This search determines the biaxial strain in the (001) plane that brings the density of ZrTi2Pb3O9 (Pmm2) to 7.367 g/cm³ (tolerance 0.007 g/cm³). Each run is a PET-OMat-S calculation in UPET. Runs are available only at -0.8, 0, +0.8 and +1.6 %.

We begin at -0.8 % and obtain 7.309 g/cm³. The first result, obtained at the outermost setting, is under the target. All remaining settings therefore lie in one direction, and the next run, with +0.8 %, gives 7.417 g/cm³.

From the last two runs, a straight line places the target at roughly +0.06 %, so the nearest available setting, 0 %, is run next and gives 7.367 g/cm³. The result matches the target of 7.367 g/cm³ within the tolerance, so the search stops after three runs.